Finding a target formation energy for ZrO2 (P2_1/c) by varying the share of Zr replaced by W

Here we search for the share of Zr replaced by W that gives ZrO2 (P2_1/c) a formation energy of -2.19 eV/atom, with a tolerance of 0.09 eV/atom, by running PBEsol calculations in VASP 6.6.1. Runs are available at 0, 25, 50, 75 and 100 % and at no other settings.

The first run, at 50 %, gives -2.60 eV/atom. Since the value is too low and one run gives no direction, we probe at 0 %. This gives -3.57 eV/atom. A straight line through the last two runs reaches the target at about 71 %. The nearest available setting is 75 %, which gives -2.13 eV/atom. That result is close enough to -2.19 eV/atom, and we can stop.